The biaxial strain in the (100) plane at which NbP (I4_1md) attains a specified volume per atom

The aim is to find the biaxial strain in the (100) plane at which NbP (I4_1md) attains a volume per atom of 16.043 Å³ (tolerance 0.020 Å³). Calculations with PBE in CP2K are used to answer this. The admissible settings are limited to -0.75, 0, +0.75 and +1.5 %.

Starting at −0.75 %, the value obtained is 15.895 Å³. At this stage the result is too low. It is known that stretching a crystal usually gives it more volume. The search therefore moves to 0 %, where the value is 16.033 Å³. The target is thereby reached within the tolerance, which ends the search after a total of two runs.